Search among crystals of space group I4/mmm for a given minimum direct gap

This section searches 10 crystals of space group I4/mmm for one with a minimum direct gap of 2.09 eV to within 0.06 eV, calculating the minimum direct gap of each candidate in turn with PBEsol in the unnamed plane-wave code. Table: formation energy of the candidates, from earlier calculations.

| candidate | formation energy (eV/atom) |
|---|---|
| HgPb2Cl6 | -0.84 |
| Cd2SiO4 | -1.66 |
| BaCu2S2 | -1.01 |
| Ta2O5 | -2.73 |
| Ba3Sc2O6 | -3.14 |
| YSc2GaN4 | -1.42 |
| BaO2 | -1.99 |
| Ba8P4H2O | -1.13 |
| Nb2O5 | -2.56 |
| Zr2Pb3O7 | -2.22 |

Trend for crystals of space group I4/mmm from earlier results: higher formation energy, mostly smaller minimum direct gap. The search follows this trend.

Ba8P4H2O is taken first. Result: 0.56 eV. The result is too low. Ta2O5, with a lower formation energy of -2.73 eV/atom, follows and gives 1.64 eV. This is too low, so a crystal with a lower formation energy is next: Ba3Sc2O6, with a formation energy of -3.14 eV/atom. It gives 2.08 eV. This meets the target within the tolerance, and the search among the crystals ends here.